We search 9 films that contain gallium for a minimum direct gap of 1.7 eV, within 0.1 eV, calculating one candidate at a time with PBE in CP2K.

Here is the mean nearest-neighbour distance for each candidate, taken from earlier calculations.

```
candidate            crystal structure                     film  mean nearest-neighbour distance (Å)
Al2Ga5In3N10(11-20)                  –   8 Å, Al at the surface                                 1.93
ScAl2GaO6(0001)                      –   9 Å, Sc at the surface                                 1.89
GaInAs2(11-20)                     R3m                    8.3 Å                                 2.53
Al2GaBiO6(0001)                      –   9 Å, Bi at the surface                                 1.91
Ga2O3(0001)                       R-3c                    6.7 Å                                 1.89
AlGa2InO6(100)                       –  12 Å, In at the surface                                 1.88
AgGaS2(110)                      I-42d                    8.2 Å                                 2.33
Ga2SbAs(11-20)                     R3m                    8.3 Å                                 2.54
ScGaO3(100)                       C2/m                    6.3 Å                                 1.91
```

Among films that contain gallium, a larger mean nearest-neighbour distance mostly goes with a smaller minimum direct gap, judging by earlier results. That guides our choice here.

Our first calculation, for ScAl2GaO6(0001), gives a minimum direct gap of 2.8 eV.

Since we're above the target, we try AgGaS2(110), with its larger mean nearest-neighbour distance of 2.33 Å. It gives 1.7 eV.

So AgGaS2(110) is our answer, with 1.7 eV. It takes two runs to get there.